### Adjusting biaxial strain in the (001) plane to reach a set strain normal to the plane for GeSn2C (P-4m2)

At which biaxial strain in the (001) plane does the strain normal to the plane of GeSn2C (P-4m2) come to -0.85 %, within 0.20 %? This is determined by calculations with PET-OMat-S in UPET. No settings other than -2, -1, +1 and +2 % can be run.

The first run, at -2 %, gives 2.47 %. The result so far is too high, and a crystal that is stretched in a plane usually gets thinner across it. On that basis the search continues with -1 %, which returns 1.26 %.

By a linear estimate the target lies at about +0.7 %. The nearest setting, +1 %, is run next and gives -0.93 %. The search ends here, since the result is close enough to the target. Total: three runs.